**Target uniaxial stress for CdSnSe2 (P4/mmm) through adjustment of the strain along [001] under uniaxial stress**

Using r2SCAN in GPAW 26.7.0, we look for the strain along [001] under uniaxial stress at which the uniaxial stress of CdSnSe2 (P4/mmm) equals 1.26 GPa to within 0.30 GPa. The choice is limited to -2.4, -1.2, +1.2 and +2.4 %. Runs at other settings are not possible.

The first run, at -1.2 %, gives -1.50 GPa. The result so far is too low, and more stretching needs more tensile stress. On that basis the search continues with +1.2 %, which returns 1.29 GPa.

The result lies within the tolerance, which completes the search after two runs. For reference, interpolating between runs gives about +1.17 % as the setting for exactly 1.26 GPa.